Screening films with (10-10) faces for a target surface energy

The task is to find, among 13 films with (10-10) faces, a crystal with a surface energy of 0.346 J/m², within 0.070 J/m². Candidates are calculated one at a time with PBE in GPAW 26.7.0. The mean nearest-neighbour distance of each candidate is known from earlier calculations and is listed below.

```
candidate        crystal structure    film  mean nearest-neighbour distance (Å)
CrSb(10-10)              NiAs type  10.4 Å                                 2.72
Al6CuPt2(10-10)              P-3m1  10.8 Å                                 2.50
InAlN2(10-10)                 R-3m   3.6 Å                                 1.88
CoGe2(10-10)             CdI2 type  13.1 Å                                 2.32
TiNbC2(10-10)                 R-3m   5.4 Å                                 2.02
GaSe(10-10)              NiAs type   9.9 Å                                 2.70
Hf3As2S3(10-10)              P-62m   6.2 Å                                 2.45
HgTe(10-10)                 P3_221  15.1 Å                                 2.74
ZnS(10-10)                wurtzite  13.3 Å                                 2.31
NiCu(10-10)                   R-3m   4.4 Å                                 2.41
NbGaC2(10-10)               P6_3mc  11.9 Å                                 1.99
Hg2SeS(10-10)               P6_3mc   3.8 Å                                 2.54
Al6Cu2Ru(10-10)              P-3m1  14.1 Å                                 2.48
```

Earlier results for films with (10-10) faces show that a larger mean nearest-neighbour distance mostly comes with a lower surface energy. This trend guides the choice of candidates.

1. The calculation for Hf3As2S3(10-10), chosen first, gives a surface energy of 1.525 J/m².
2. With the result too high, the search turns to a larger mean nearest-neighbour distance. HgTe(10-10), with 2.74 Å, gives 0.125 J/m².
3. From a straight line through the last two results, the target corresponds to a mean nearest-neighbour distance of about 2.69 Å. The nearest candidate left is GaSe(10-10), with 2.70 Å. It gives 0.277 J/m².

This lies inside the tolerance, which identifies this crystal as the one sought.